### Tuning the uniaxial stress of PtSn2 (fluorite) through the strain along [111] under uniaxial stress

The question addressed by these r2SCAN calculations in the unnamed code is at which strain along [111] under uniaxial stress the uniaxial stress of PtSn2 (fluorite) equals 1.1 GPa, within a tolerance of 0.2 GPa. Runs can be performed at -3, -1.5, +1.5 and +3 %, and at no settings in between.

The search begins at -3 %, with a result of -2.9 GPa. At this point the result is too low. It is known that more stretching needs more tensile stress. This points the search toward -1.5 %, where the value is -1.3 GPa.

A straight line through the last two runs reaches the target at about +0.8 %. The nearest available setting is +1.5 %, which gives 1.0 GPa. This is within the tolerance of the target, so the search ends here.